Adjusting the share of S replaced by Te to obtain a target mean nearest-neighbour distance for GaS (single layer)

The aim was to find the share of S replaced by Te at which the mean nearest-neighbour distance of GaS (single layer) reached 2.496 Å within 0.010 Å. This was determined from PBE calculations in GPAW. The grid of settings comprised 0, 16.7, 66.7, 83.3 and 100 % only.

At 0 %, the initial calculation yielded 2.372 Å. A value that was too low came from the first run, which used an extreme setting. The remaining settings all lay on one side, so 16.7 % was taken next, with a result of 2.404 Å. The straight line through the previous two runs crossed the target at about 65 %. At 66.7 %, the setting nearest to this, the value was 2.492 Å. This was within the tolerance, and the search ended.